The question is at which thickness of a film with (010) faces the density of states near the Fermi level of TiNbB2 (Amm2) comes to 0.62 states/eV per atom, within 0.02 states/eV per atom. It was answered by calculations with PBEsol using the unnamed code. Only the values 4.9, 6.5, 8.2 and 9.8 Å can be sampled in the calculations.

Initially, a value of 0.72 states/eV per atom was obtained at 8.2 Å. The result exceeds the target. Since one run cannot indicate the direction, a further run was made at 9.8 Å, which yielded 0.63 states/eV per atom. The value agrees with the target of 0.62 states/eV per atom within the tolerance, and the search was therefore stopped after two runs.